The question taken up next concerns Zn3Ga2O6 (R3m): which share of Ga replaced by Al gives it a mean nearest-neighbour distance of 1.9628 Å, to within 0.0030 Å? It is settled by calculations with PBE in VASP. Calculations are available at 0, 25, 50, 75 and 100 % and at no other settings.

Starting at 75 % gives a value of 1.9518 Å. Because one result cannot indicate the direction, and this one lies below the target, a second point at 100 % is calculated. It comes out at 1.9461 Å. Drawing a straight line through the two latest points, one expects the target at roughly 27 %. At 25 %, the nearest setting available, the calculation gives 1.9711 Å. Fitting a straight line to the last two runs gives an estimate of about 50 % for the target. With 50 % as the nearest available setting, the result is 1.9572 Å. The neighbouring settings 25 % and 50 % bracket the target of 1.9628 Å, yet neither result lies within the tolerance. The closer of the two is 50 %, with 1.9572 Å. A straight line between the two results reaches the target at about 40 %.